# Search over pressure for a set minimum direct gap in Al2GaInN4 (P-42m)

The question is at what pressure the minimum direct gap of Al2GaInN4 (P-42m) reaches 3.06 eV, to within 0.01 eV. It is answered by calculations with HSE06 in VASP. These runs used structures relaxed previously with PBE. For reference, the available settings are 0, 2.5, 5 and 7.5 GPa, and no others.

A first calculation at 0 GPa comes out at 2.97 eV. As the opening run used the end-most setting and the result was too low, the search can only go one way from here. 5 GPa gave 3.16 eV. Drawing a straight line through the last two points puts the target near 2.4 GPa. We run the nearest available setting, 2.5 GPa, and get 3.06 eV. That is near enough to 3.06 eV. Search finished after three runs.